The band gap of Al4Se3S (P3m1) depends on the biaxial strain in the (0001) plane. Which biaxial strain in the (0001) plane gives 1.144 eV, within 0.020 eV? PBE+D3(BJ) calculations in VASP 6.6.1 are used to find out. Runs are available only at -3, -1.5, 0, +1.5 and +3 %.

The first run is at 0 %. It gives 1.236 eV.

Too high. A second run at +3 % shows which way to go. It gives 1.053 eV.

The last two runs, joined by a straight line, point to about +1.5 %. The closest available setting is +1.5 %, which gives 1.140 eV.

This meets the target of 1.144 eV. No further runs.